Which biaxial strain in the (001) plane gives the wanted density for RhSi (P2_1/c)

The task is to find the biaxial strain in the (001) plane at which the density of RhSi (P2_1/c) reaches 8.115 g/cm³, within 0.008 g/cm³. Calculations with PBE in VASP answer it. The search is limited to -2.25, -1.5, -0.75 and 0 %. Runs cannot be made at any other setting.

At 0 %, the first calculation gives 8.094 g/cm³. The value so far is too low. It is known that stretching a crystal usually lowers its density. The next setting is therefore -1.5 %. It gives 8.174 g/cm³.

The target lies between the results at -1.5 % and 0 %. The next run is at -0.75 %, between them. It gives 8.133 g/cm³. Settings -0.75 % and 0 % are adjacent. One result lies above 8.115 g/cm³ and the other below. Neither falls within the tolerance. The search stops here. The nearest result is 8.133 g/cm³, from -0.75 %. A straight-line estimate for the target is about -0.40 %.